This search looks for the biaxial strain in the (001) plane that gives YNiBi (half-Heusler) a strain normal to the plane of -0.421 % ± 0.090 %. The runs are made with PBEsol in VASP. The available settings are limited to -2, -1, +1 and +2 %.

The search starts at +2 %. The result is -0.872 %. So far the value is too low. It is known that a crystal that is stretched in a plane usually gets thinner across it. This points to -1 % as the next setting. The result is 0.485 %. By a straight line through the last two results, the target lies at about +1.0 %. The nearest setting available is +1 %. There the result is -0.451 %. This is within the tolerance. The search ends.